For Al2GaB3N6 (Amm2), which pressure brings the minimum direct gap to 1.980 eV, within 0.010 eV? Each trial is a PBE+D3(BJ) calculation in VASP. The available settings are 0, 1, 2, 3 and 4 GPa. There are no runs at any other setting.

First run, at 1 GPa: 2.050 eV.

Too high, and one run alone gives no direction. At 2 GPa the result is 1.984 eV. This lies within the tolerance of the target, and the search is done.